# Pressure and the lattice parameter a of BP (zinc blende)

At which pressure does the lattice parameter a of BP (zinc blende) reach 4.5232 Å, within 0.0050 Å? Calculations with PBE in GPAW 26.7.0 answer this. We can compute results at 0, 3, 6 and 12 GPa, and at no other setting.

At 0 GPa, the first run yields 4.5494 Å. A value that is too high calls for a change of setting. Since pressure usually shortens the lattice parameters, the change went toward 6 GPa. This gave 4.4973 Å. The last two runs suggest, on a straight line, about 3.0 GPa. So the next run is at 3 GPa, the nearest setting. It gives 4.5224 Å. This matches the target within the tolerance, so the search ends after three runs.